I look among 14 films with (11-20) faces for one with a surface energy of 0.738 J/m², to within 0.020 J/m². Each candidate is calculated in turn with Stillinger-Weber in LAMMPS 22 Jul 2025. I collect the mean nearest-neighbour distance of each candidate from earlier calculations in the table below.

| candidate | crystal structure | film | mean nearest-neighbour distance (Å) |
|---|---|---|---|
| Zn2CdSe2S(11-20) | P3m1 | 10.1 Å | 2.43 |
| Hg3TeS2(11-20) | P3m1 | 6.6 Å | 2.58 |
| ZnHg4S5(11-20) | R3m | 8.3 Å | 2.47 |
| ZnS(11-20) | wurtzite | 7.7 Å | 2.34 |
| Zn2TeS(11-20) | R3m | 8.2 Å | 2.43 |
| ZnHgS2(11-20) | R3m | 7.9 Å | 2.39 |
| HgSe(11-20) | wurtzite | 10.9 Å | 2.63 |
| Zn2SeS(11-20) | P3m1 | 9.9 Å | 2.38 |
| Zn3Te2Se(11-20) | P3m1 | 8.5 Å | 2.55 |
| Zn4CdS5(11-20) | R3m | 7.7 Å | 2.35 |
| Zn5Se4S(11-20) | R3m | 8.0 Å | 2.42 |
| Cd2SeS(11-20) | P3m1 | 8.4 Å | 2.55 |
| Cd2TeS(11-20) | R3m | 8.7 Å | 2.60 |
| Zn3CdHgS5(11-20) | R3m | 7.8 Å | 2.39 |

In earlier results for films with (11-20) faces, mean nearest-neighbour distances and surface energies mostly move in opposite directions, a larger mean nearest-neighbour distance with a lower surface energy. That guides which candidate I try. The first crystal I calculate is Zn5Se4S(11-20), with a surface energy of 0.980 J/m². Since the value is too high, I pick Zn3Te2Se(11-20), whose mean nearest-neighbour distance is larger at 2.55 Å. Result: 0.750 J/m². It matches 0.738 J/m² within the tolerance, so this is the crystal I wanted.